Using Quantum ESPRESSO 7.5 with PBEsol, I searched for the thickness of a hydrogen-capped film with (001) faces at which the minimum direct gap of Ge (diamond) comes to 2.07 eV, within 0.08 eV. For this check, the available settings are 4.3, 10, 15.6 and 21.3 Å, so the answer has to come from one of those.

Starting point 10 Å, result 1.04 eV. The value is below the target, but one run says nothing about the slope. A second run at 4.3 Å gives 2.05 eV. Close enough to the target of 2.07 eV. Done after two runs.